**Screening crystals that contain tellurium for a chosen formation energy**

Among 11 crystals that contain tellurium, I looked for one with a formation energy of -0.602 eV/atom (within 0.020 eV/atom), calculating the candidates one after another with PBEsol in VASP 6.6.1.

For all candidates the mean atomic mass is known in advance, as shown in the following table.

```
candidate	structure	mean atomic mass (u)
Zn4Te3Se	P-43m	90.4
AgSbTeO	P3m1	93.3
Zn2Cd3TeS4	I-4m2	72.4
ZnCd2Te3	C2	112.2
Cd3Hg3Te3Se2S	Cm	126.0
Ge3PbTe2Se2	C2/m	104.8
Zn2CdHg3Te3S3	Cm	110.3
NbBi2Te3	P-3m1	148.9
Be2Cd2TeSe3	P3m1	75.9
NiAsTe	Immm	87.1
Sc2GeTe2S2	I-4m2	68.8
```

Since earlier results for crystals that contain tellurium show that a higher mean atomic mass mostly comes with a higher formation energy, that relation is used to decide which candidate to try.

For the first candidate, Ge3PbTe2Se2, the calculated formation energy is -0.205 eV/atom.

Being too high, this calls for a candidate with a mean atomic mass that is lower. Zn2Cd3TeS4, at 72.4 u, gives -0.595 eV/atom.

This crystal fits the requirement, so no further candidates need to be checked.